The question is at which pressure the mean nearest-neighbour distance of WMoP2I2 (P-6m2) reaches 2.6022 Å, within 0.0009 Å. I answered it with PBE+D3(BJ) calculations in GPAW. The set of possible settings is fixed: 0, 1, 2, 3 and 4 GPa.

The first run, at 0 GPa, gives 2.6156 Å. So far the value is too high. The next setting follows from the fact that pressure usually brings the atoms closer together, which points to 2 GPa. Its result is 2.6066 Å. The straight line through the two most recent points crosses the target at about 3.0 GPa. Running at 3 GPa, the nearest option, gives 2.6025 Å. That meets the target within the tolerance, and the search ends there.